# Dependence of the phonon-limited electron mobility at 300 K along the stress of InP (zinc blende) on strain along [111] under uniaxial stress

For InP (zinc blende), the strain along [111] under uniaxial stress was sought at which the phonon-limited electron mobility at 300 K along the stress equalled 3456.05 cm²/(V s) to within 30.00 cm²/(V s). The phonon-limited electron mobility at 300 K along the stress was calculated with PBEsol using Quantum ESPRESSO 7.5. Mobilities combine HSE06 bands (VASP) with GGA electron–phonon couplings (Quantum ESPRESSO). Only the settings -2, -1, 0, +1 and +2 % were accessible to the calculations.

Starting at 0 %, the calculation gave a value of 3647.27 cm²/(V s). This was higher than the target. A single result did not show in which direction to move, so the calculation was repeated at +2 %, which gave 4029.73 cm²/(V s). The last two results, joined by a straight line, pointed to roughly −1.0 %. Since −1 % was the nearest available setting, the run was made there, giving 3596.75 cm²/(V s). From a linear estimate based on the last two runs, the target was expected at about −2.0 %. The next run, at −2 %, gave 3463.01 cm²/(V s). As this was within the tolerance, the search stopped at that point.